Goal: find the biaxial strain in its plane at which ZrHfSe6 (single layer) has a minimum direct gap of 0.971 eV, give or take 0.020 eV. Method: r2SCAN in GPAW 26.7.0. The crystal structures were relaxed with PBEsol beforehand. The runs are limited to the following settings: 0, +1, +2 and +3 %.

At 0 % the result is 0.820 eV.

First run: an extreme setting, and the value is too low. There is nothing further out in that direction, so the search moves the other way. +1 % gives 0.970 eV. That is within the tolerance, so the search stops here.